The question: at which pressure does the density of MgAg (CsCl type) reach 6.577 g/cm³, within 0.050 g/cm³? Calculations with MACE-MPA-0 in MACE answer it. Runs are available only at 0, 4, 8 and 12 GPa.

The first run, at 0 GPa, gives 5.933 g/cm³. So far the value is too low. We know that pressure raises the density. The search therefore moves to 8 GPa. The result is 6.603 g/cm³. That result is close enough to the target of 6.577 g/cm³. The search stops here.